The aim is to find which of 8 bromine-doped crystals has a maximum gap near the Fermi level of 2.53 eV, to within 0.10 eV. The maximum gap near the Fermi level is calculated for one candidate at a time with HSE06 in VASP. Earlier calculations give the following values of change in volume per atom for the candidates.

\begin{tabular}{lrrr}
\hline
candidate & crystal structure & defect & change in volume (\%) \\
\hline
Ba5Ta4O15 & P-3m1 & Br-doped, cell of 24 atoms & 7.56 \\
C & diamond & Br-doped, cell of 54 atoms & 5.04 \\
SiO2 & P6\_322 & Br-doped, cell of 36 atoms & 2.11 \\
BaTe & CsCl type & Br-doped, cell of 32 atoms & -0.89 \\
BeTe & zinc blende & Br-doped, cell of 54 atoms & -0.29 \\
Li3PO4 & Pmn2\_1 & Br-doped, cell of 32 atoms & 8.35 \\
AlAs & zinc blende & Br-doped, cell of 54 atoms & 0.55 \\
Cd4Te3S & Pmm2 & Br-doped, cell of 32 atoms & 2.79 \\
\hline
\end{tabular}

The choice is guided by earlier results for bromine-doped crystals, in which a larger change in volume per atom usually accompanies a larger maximum gap near the Fermi level.

1. The search starts with Br-doped SiO2, which gives 3.87 eV.
2. This is too high, so a crystal with a smaller change in volume per atom comes next: Br-doped BeTe, whose change in volume per atom is −0.29 %. It gives 2.53 eV.

This crystal is therefore the one being looked for.